Using LAK in VASP 6.6.1, the minimum direct gap of 14 crystals of two elements is calculated one candidate at a time until one lies within 0.200 eV of 1.660 eV. Structural relaxation was done separately, with PBE, before these calculations. Each candidate's mean atomic mass is known beforehand and is given here.

```
candidate          mean atomic mass (u)
SnS (Pnma)                           75
Nb2O5 (C2/m)                         38
TeO2 (P2_12_12_1)                    53
RuAs4 (P2_1/c)                       80
MgSe (rock salt)                     52
CO2 (P4_12_12)                       15
Al2Te3 (R3)                          87
GeO2 (P4_12_12)                      35
ZnS (P6_3mc)                         49
HfO2 (Pca2_1)                        70
RuSb2 (Pnnm)                        115
Ge3N4 (P31c)                         39
Au2O3 (Fdd2)                         88
Y2O3 (Pbcn)                          45
```

Among crystals of two elements, a higher mean atomic mass has mostly gone with a smaller minimum direct gap in earlier results, and the search uses this as a guide. Starting with HfO2, the result is 5.280 eV. This is too high, so a crystal with a higher mean atomic mass is next: Au2O3, with a mean atomic mass of 88 u. It gives 1.513 eV. The crystal matches the target value 1.660 eV within the tolerance, which ends the search.